At what share of Sc replaced by Al does ScRu (CsCl type) have a mean nearest-neighbour distance of 2.76 Å, within 0.01 Å? PET-MAD-S 1.6 runs in UPET are used to find out. At 0, 33.3, 66.7 and 100 % a run is possible, and at no other setting.

A first calculation at 33.3 % returns 2.65 Å.

The value falls short of the target. To find the direction, a second run is made at 100 %. Result: 2.58 Å.

The step made things worse. So the next run goes the opposite way, to 0 %, and returns 2.77 Å.

That is within the tolerance of the target, so the search ends.

For reference, the runs in the order they were carried out:

| share replaced (%) | mean nearest-neighbour distance (Å) |
|---|---|
| 33.3 | 2.65 |
| 100 | 2.58 |
| 0 | 2.77 |